# Searching tin-doped crystals for a chosen substitution energy

To find a crystal with a substitution energy of 3.4 eV, within 0.1 eV, among 14 tin-doped crystals, we calculate the substitution energy of the candidates one by one, with PET-OMat-S in UPET.

Before choosing, we list the change in volume per atom of each candidate, which earlier calculations have already provided.

```
candidate  crystal structure                      defect  change in volume (%)
Ti3TaSi4                Pmmm  Sn-doped, cell of 32 atoms                   2.0
Mg2Hg                   Pnma  Sn-doped, cell of 24 atoms                   1.5
ZnCdO2                  P3m1  Sn-doped, cell of 32 atoms                  −0.1
Al4CoNi3               Im-3m  Sn-doped, cell of 32 atoms                   2.1
Al2Ga3N5                  Cm  Sn-doped, cell of 30 atoms                   2.6
AlGaSbP                  R3m  Sn-doped, cell of 28 atoms                   1.9
CaMg2Bi2               P-3m1  Sn-doped, cell of 30 atoms                  −0.4
Si2Ge                     Cm  Sn-doped, cell of 24 atoms                   2.7
Ga2InN3                 P3m1  Sn-doped, cell of 36 atoms                  −0.2
TiSe               NiAs type  Sn-doped, cell of 36 atoms                   3.9
AlGa2AsP2               P3m1  Sn-doped, cell of 24 atoms                   2.3
ScZnInO4                 R3m  Sn-doped, cell of 28 atoms                   0.5
GaBSb2                   R3m  Sn-doped, cell of 28 atoms                  −0.6
TaAlRu2               P4/mmm  Sn-doped, cell of 32 atoms                   1.4
```

Among tin-doped crystals, a larger change in volume per atom has mostly gone with a higher substitution energy in earlier results. We use this to decide which candidate to try. Our first choice is Sn-doped Ti3TaSi4. The result is 1.7 eV. Too low. The next candidate, Sn-doped TiSe, has a larger change in volume per atom of 3.9 % and gives 3.4 eV. The value for Sn-doped TiSe, 3.4 eV, meets the target of 3.4 eV, and we needed two runs in total.